Which of the crystals that contain cadmium meets a target Young's modulus

Calculations with r2SCAN in the unnamed plane-wave code search 8 crystals that contain cadmium for a Young's modulus of 79 GPa, within 3 GPa, one candidate at a time. Earlier calculations give the volume per atom of each candidate, as the table below lists.

| candidate | volume per atom (Å³) |
|---|---|
| ZnCdCu2O4 (P4/mmm) | 10.46 |
| CdO (P4_2/mnm) | 16.98 |
| MgCd5SeS5 (P31m) | 25.48 |
| Zn5CdS6 (P3m1) | 20.48 |
| LaCd2Ge2 (P-3m1) | 25.04 |
| Mn2CdReGe2 (Cccm) | 17.81 |
| MgCdO2 (P3m1) | 14.00 |
| CdCu2SiTe4 (Aem2) | 28.31 |

The search draws on a trend among crystals that contain cadmium: in earlier results, those with a larger volume per atom mostly show a lower Young's modulus.

First in line is MgCd5SeS5, with a calculated Young's modulus of 47 GPa. The value lies below the target, and Zn5CdS6, with a smaller volume per atom of 20.48 Å³, comes next. The calculation yields 80 GPa. With this result, the search has found the crystal it looks for.